Finding the biaxial strain in the (001) plane that gives CdZnS2 (Pm) a wanted mean nearest-neighbour distance

We want to find the biaxial strain in the (001) plane at which CdZnS2 (Pm) attains a mean nearest-neighbour distance of 2.4246 Å, to within 0.0008 Å. This is done with a series of calculations using PET-OMat-S in UPET 0.3.1. A run is possible at each of -0.75, 0, +0.75 and +1.5 %, and these are the only settings we can use.

A first calculation at 0 % returns 2.4200 Å. The result up to this point is too low. It is known that stretching a crystal usually moves its atoms apart, so the setting has to be shifted accordingly, and with +1.5 % the calculation gives 2.4301 Å. A straight line through the last two runs reaches the target at about +0.68 %. The nearest available setting is +0.75 %, and there the result is 2.4251 Å. Since this is within the tolerance, no further runs are needed, and the search ends after three runs.

For reference, every run discussed so far is collected in the following table, in the order in which it was carried out.

```
strain (%)  mean nearest-neighbour distance (Å)
0                                        2.4200
1.5                                      2.4301
0.75                                     2.4251
```